### Finding a desired band gap among crystals of space group I4_1/a

The goal is a band gap of 2.7 eV, within 0.1 eV. We test 9 crystals of space group I4_1/a one by one, using PBEsol in GPAW. For each candidate, the mean nearest-neighbour distance is known from earlier calculations. The values are as follows.

| candidate | mean nearest-neighbour distance (Å) |
|---|---|
| CaAu2O4 | 2.0850 |
| In4Pd | 2.7554 |
| ZnAg2O4 | 2.0034 |
| ZnAu2O4 | 2.0335 |
| ZnCu2O4 | 1.8773 |
| LaNbS4 | 2.3907 |
| BiPO4 | 1.7073 |
| YVO4 | 1.8265 |
| SrWS4 | 2.3363 |

Earlier results for crystals of space group I4_1/a show that a larger mean nearest-neighbour distance mostly goes with a smaller band gap. This guides the choice.

1. For BiPO4, the first candidate, the band gap is 3.6 eV.
2. Since the value is too high, we try ZnAg2O4. Its mean nearest-neighbour distance of 2.0034 Å is larger. The result is 0.9 eV.
3. A straight line gives about 1.8060 Å for the mean nearest-neighbour distance. Among the remaining crystals, YVO4 (1.8265 Å) is nearest. The result is 2.7 eV.

It meets the target within the tolerance. The search ends after three runs.